Target transverse speed of sound for InAs (zinc blende) through adjustment of the share of As replaced by Sb

The question here is at which share of As replaced by Sb the transverse speed of sound of InAs (zinc blende) reaches 1.741 km/s, within 0.020 km/s. We answer it with PET-OMat-S calculations in UPET 0.3.1. For this question the available settings are 0, 25, 50, 75 and 100 %. Intermediate values cannot be run.

At 75 %, the first calculation gives 1.867 km/s. The result lies above the target, but a single run says nothing about the direction. A second run at 100 % gives 1.745 km/s. That is close enough to the target of 1.741 km/s, and the search stops after two runs.